# Screening crystals of two elements for a target maximum zone-centre phonon frequency without LO shift

This search looks for a maximum zone-centre phonon frequency without LO shift of 182 cm⁻¹, within 10 cm⁻¹, among 10 crystals of two elements. Each candidate is calculated in turn, using LDA in VASP 6.6.1.

Earlier calculations provide the bulk modulus for all candidates, as listed here.

| candidate | bulk modulus (GPa) |
|---|---|
| NiMo3 (Pm-3n) | 287 |
| NiAg (WC type) | 180 |
| ZnAg3 (Cmmm) | 134 |
| BeSe (zinc blende) | 84 |
| GeSn (rock salt) | 70 |
| SiGe (wurtzite) | 85 |
| TlSe (I4/mcm) | 35 |
| AlN (rock salt) | 277 |
| K2S (antifluorite) | 24 |
| NiIr3 (P4/mmm) | 360 |

Among crystals of two elements, a higher bulk modulus mostly goes with a higher maximum zone-centre phonon frequency without LO shift. Earlier results show this, and the search uses it. First candidate: NiAg. Result: 254 cm⁻¹. This is too high. So a crystal with a lower bulk modulus is next: SiGe, with 85 GPa. It gives 409 cm⁻¹. Against the rule of thumb, SiGe moved away from the target. Other factors than bulk modulus matter too. We go on. Since that is too high, K2S is run next for its lower bulk modulus (24 GPa). It gives 182 cm⁻¹. The search is complete. This is the crystal it was looking for.